Screening crystals of three elements for a target volume per atom

This entry searches 12 crystals of three elements for one with a volume per atom of 30.17 Å³, within 0.80 Å³. Each candidate is calculated in turn with PBE in VASP.

Each candidate's mean atomic mass is already available, as listed here.

| candidate | mean atomic mass (u) |
|---|---|
| Si2GeC3 (P4/mmm) | 27 |
| CdSiSb2 (P-4m2) | 96 |
| MgIr2H2 (I4/mmm) | 82 |
| ScSbTe4 (P-6m2) | 113 |
| Mg3ZrN2 (C2/m) | 32 |
| Pb4TeSe3 (P4/mmm) | 149 |
| Be3CdO4 (P-6m2) | 25 |
| Rb3NaO2 (P1) | 52 |
| Hf3NbO2 (P6/mmm) | 110 |
| BeB3P2 (R-3m) | 17 |
| Zr2Pb3C3 (P6/mmm) | 105 |
| Nd3Si2I (P4/mmm) | 103 |

Among crystals of three elements, a higher mean atomic mass has mostly gone with a larger volume per atom in earlier results. That is a useful guide for picking the next candidate.

1. The search starts with Hf3NbO2, which gives 15.01 Å³.
2. Since the result is below the target, a crystal with a higher mean atomic mass comes next. Pb4TeSe3, at 149 u, gives 31.51 Å³.
3. Since the result is above the target, a crystal with a lower mean atomic mass comes next. ScSbTe4, at 113 u, gives 29.81 Å³.

This is the crystal that was being looked for, so the search ends here.